**Finding the biaxial strain in the (100) plane at which IrRu3 (Imm2) reaches a target density**

We look for the biaxial strain in the (100) plane at which IrRu3 (Imm2) has a density of 15.02 g/cm³. A difference of 0.03 g/cm³ is allowed. The runs use PBEsol in Quantum ESPRESSO. The choice is limited to -1.6, -0.8, 0, +0.8 and +1.6 %. A run at a setting in between is not possible.

We start at 0 %. The result is 15.26 g/cm³. From physics we know that stretching a crystal usually lowers its density. The current value is too high, so we move to +1.6 %. The result is 14.92 g/cm³. By a straight line through the last two runs, the target lies near +1.13 %. The nearest setting is +0.8 %. It yields 15.09 g/cm³. We end with the pair +0.8 % and +1.6 %. They are neighbours, and their results lie on either side of 15.02 g/cm³. Neither is within the tolerance. The closer one is +0.8 %, at 15.09 g/cm³. Along a straight line between the two results, the target would be reached at about +1.13 %.

The table below lists all runs in the order they were made.

```
strain (%)	density (g/cm³)
0	15.26
1.6	14.92
0.8	15.09
```